**A screen of crystals of two elements for a chosen density**

Which of 9 crystals of two elements has a density of 1.741 g/cm³, within 0.100 g/cm³? The density is calculated for one candidate at a time with rev-vdW-DF2 in CP2K.

The mean atomic mass of each candidate is already known and is listed below.

```
candidate    structure  mean atomic mass (u)
SiGe5             P3m1                 65.21
LiCl            I4/mmm                 21.20
PbS           P6_3/mmc                119.63
Sr2N              R-3m                 63.08
ZnTe          wurtzite                 96.49
ScP          rock salt                 37.97
TiC          rock salt                 29.94
PdTe         NiAs type                117.01
NbC        zinc blende                 52.46
```

In earlier results for crystals of two elements, the density mostly rises with the mean atomic mass, so that a higher mean atomic mass goes with a higher density. The candidates are chosen accordingly.

The first candidate is PbS, with a calculated density of 5.913 g/cm³. Since the value is too high, a candidate with a lower mean atomic mass is chosen next. This is ScP, whose mean atomic mass is 37.97 u, and its result is 3.395 g/cm³. Because the value is too high, the search turns to LiCl, which has a lower mean atomic mass (21.20 u). The calculation gives 1.746 g/cm³. With this result inside the tolerance, the crystal is identified, and the workflow stops after three runs.